### On the biaxial strain in the (001) plane required for a prescribed strain normal to the plane of BaTiO3 (cubic perovskite)

This study seeks the biaxial strain in the (001) plane that brings the strain normal to the plane of BaTiO3 (cubic perovskite) to −1.062 %, within 0.100 %, by means of PBEsol calculations with VASP 6.6.1. Calculations could be carried out only at -1.5, -0.75, +0.75 and +1.5 %.

At −1.5 %, the first result is 1.103 %.

The current value is too high. As a crystal that is stretched in a plane usually gets thinner across it, the appropriate next setting is +0.75 %, for which the calculation returned −0.515 %.

A linear estimate based on the last two runs places the target near +1.51 %. The closest available setting is +1.5 %, which yields −1.004 %.

This value lies within the tolerance, and the search therefore ends after three runs.

The table below lists each of the runs discussed, in the order of execution.

```
strain (%)  normal strain (%)
−1.5                    1.103
0.75                   −0.515
1.5                    −1.004
```